# Looking for a crystal with a chosen maximum atomic orbital moment among crystals of the Cu3Au type

My aim was to find a crystal among 10 crystals of the Cu3Au type with a maximum atomic orbital moment of 0.061 μB, allowing a deviation of 0.003 μB. Each candidate was calculated separately with r2SCAN+SOC in VASP 6.6.1. The atomic positions and cell shapes come from a relaxation that I had done before with r2SCAN.

I started from earlier calculations of the maximum atomic spin moment, which I collected for all candidates in this table:

```
candidate  max. spin moment of an atom (μB)
NiPt3                                 0.971
Mn3Ge                                 3.190
Co3Pt                                 2.061
Fe3Pt                                 3.053
Fe3As                                 2.875
Ni3Pt                                 0.836
Mn3Sn                                 3.746
FeNi3                                 3.170
CoAg3                                 1.993
CrRh3                                 2.876
```

Since earlier results for crystals of the Cu3Au type show that a larger maximum atomic spin moment mostly means a smaller maximum atomic orbital moment, I used the maximum atomic spin moment to decide where to look next.

1. My first calculation was for Ni3Pt, with a result of 0.101 μB.
2. The value was too high. I therefore picked Co3Pt, with a larger maximum atomic spin moment of 2.061 μB, and got 0.076 μB.
3. The straight line through the two most recent results meets the target at a maximum atomic spin moment of about 2.796 μB. The nearest candidate still left was Fe3As (2.875 μB), which gave 0.054 μB.

In the end, the search gave no crystal in the range I needed. My results and the search rule placed the wanted maximum atomic spin moment between 2.061 μB and 2.875 μB, and none of the candidates still open to me has a value there. The nearest result I obtained belongs to Fe3As, with 0.054 μB.